We wanted to find the biaxial strain in the (001) plane at which ZnTe (zinc blende) had a density of 5.869 g/cm³, give or take 0.007 g/cm³. For that we ran bond-order in LAMMPS. Only the settings -0.8, 0, +0.8 and +1.6 % are admissible for the calculations.

To begin with we ran at 0 %, and the result was 5.850 g/cm³. At this point the value was too low. We knew that stretching a crystal usually lowers its density, so we moved to -0.8 %, which gave 5.886 g/cm³. We ran out of settings without a match. The neighbouring settings -0.8 % and 0 % bracketed 5.869 g/cm³, yet both results missed the tolerance. Of the two, -0.8 % came closest, at 5.886 g/cm³. Drawing a straight line between them put the target at roughly -0.42 %.